Finding the strain along [110] under uniaxial stress that gives Pt6PbSb (P4/mmm) a chosen density

The aim is to set the strain along [110] under uniaxial stress so that Pt6PbSb (P4/mmm) reaches a density of 17.57 g/cm³, to within 0.01 g/cm³. Calculations with RPBE in SIESTA are used for this. We can only run the calculations at -1.5, -0.75, 0, +0.75 and +1.5 %.

The first run is at 0 %. It gives 17.51 g/cm³. The result so far is too low. Physics gives a guide here: stretching a crystal usually lowers its density. Following it, we choose −1.5 % and obtain 17.57 g/cm³. The result falls within the tolerance. No further runs are needed.